Required share of Ga replaced by In for a given band gap of Al4Ga3As6P (Cm)

Goal: find the share of Ga replaced by In that brings the band gap of Al4Ga3As6P (Cm) to 0.74 eV within 0.02 eV, using PBE calculations in Quantum ESPRESSO. My runs are limited to 0, 33.3, 66.7 and 100 %.

The first run, at 66.7 %, gives 0.87 eV. This is above the target, but one run alone does not show the trend. The second run, at 0 %, gives 1.16 eV. The straight line through the last two results meets the target at about 97 %. At 100 %, the closest setting, the result is 0.73 eV. That is within tolerance, so I stopped there.